The volume per atom of Bi2SO2 (Pnnm) should come to 16.3 Å³, within 0.2 Å³. The question is which pressure achieves this. Runs with mBEEF in VASP are used to find out. The search is limited to 0, 4, 8, 12 and 16 GPa. Runs cannot be made at any other setting.

At 0 GPa, the first calculation gives 18.8 Å³. So far the result is too high. Since pressure lowers the volume per atom, the search moves to 4 GPa. That run gives 17.3 Å³. A linear estimate from the last two runs points to about 6.7 GPa. The closest setting that can be used is 8 GPa. The result there is 16.4 Å³. The target is met. The search ends here, after three runs.